Using HSE03 in VASP, we calculated the electron affinity for one candidate at a time in order to find which of 11 single layers that contain sulfur reaches 4.352 eV within 0.080 eV. The structures were not relaxed in this step but had already been optimised with PBE.

Values of band gap for each candidate, taken from earlier calculations, are listed below.

```
candidate   band gap (eV)
Ga2SeS                2.7
In8Se5S3              2.1
ZrSn3SeS7             1.2
HfSn3SeS7             1.3
HfS2                  1.9
Sn2SeS                1.5
CrCoS2Br2             1.2
Cr3CoS4Br4            1.2
ZrTiPtS6              1.5
CoC2S2N2              1.6
HfSn2S6               1.6
```

Earlier data for single layers that contain sulfur suggest that the band gap and the electron affinity vary in opposite directions: where the band gap is larger, the electron affinity is mostly smaller. The choice of candidates followed this pattern.

1. We began with CrCoS2Br2, for which the electron affinity was calculated to be 5.427 eV.
2. Since the value was too high, HfS2 was calculated next, its band gap of 1.9 eV being larger. The result was 4.956 eV.
3. To lower the value, a candidate with a larger band gap was selected. In8Se5S3, with 2.1 eV, gave 4.297 eV.

The search therefore converged on In8Se5S3, which gave 4.297 eV, after three runs.